The aim is to find the pressure at which the band gap of Si3N4 (I-43d) reaches 4.10 eV, within 0.01 eV. This is determined by calculations with PBE in PySCF. The admissible settings for a run are limited to 0, 5, 10, 15 and 20 GPa.

A first calculation at 0 GPa gives a value of 4.02 eV. The value from the first run was too low, and that run already used an extreme setting. So the search can only go one way. 5 GPa comes next and gives 4.10 eV. This result lies within the tolerance, and the search ended.